The search covers 10 crystals of three elements, looking for a band gap of 7.603 eV within 0.200 eV, and each candidate is calculated individually with HSE06 in VASP 6.6.1. The geometries used here come from an earlier relaxation with r2SCAN.

For all candidates the mean atomic mass is known in advance, as shown in the following table.

```
candidate         structure  mean atomic mass (u)
Ba2Bi2O5             P2_1/c                 85.85
BaNbO3     cubic perovskite                 55.65
Hg2SeS                 R-3m                128.05
BaZrS3     cubic perovskite                 64.95
Ga3SbP2                P3m1                 65.48
LiTaO3                  R3c                 47.18
HfSi3O8                C2/m                 32.56
GaSiP                   R3m                 42.93
Zr3HfSe8                 P1                 90.33
Ca4ClF7                  Pm                 27.40
```

Earlier results for crystals of three elements show that those with a higher mean atomic mass mostly have a smaller band gap, which helps guide the choice of the next candidate.

For the first candidate, LiTaO3, the calculated band gap is 5.371 eV.

Being too low, this calls for a candidate with a mean atomic mass that is lower. Ca4ClF7, at 27.40 u, gives 7.509 eV.

That matches the target of 7.603 eV, and the search ends after two runs.